The strain normal to the plane of AgMo (Cmmm) as a function of biaxial strain in the (001) plane: locating the target

This part of the work searches over biaxial strain in the (001) plane for AgMo (Cmmm) until its strain normal to the plane matches 0.93 % to within 0.20 %, using PBEsol calculations in VASP 6.6.1. Only -1.6, -0.8, +0.8 and +1.6 % are open to us as settings for the runs.

At −1.6 %, the starting point, the result is 1.60 %. So far the result is too high. Since a crystal that is stretched in a plane usually gets thinner across it, we moved to +0.8 % next, and that gave −0.81 %. Drawing a straight line through the last two results puts the target near −0.93 %. We ran the closest available setting, −0.8 %, and got 0.82 %. That is within the tolerance, so the search ends here after three runs.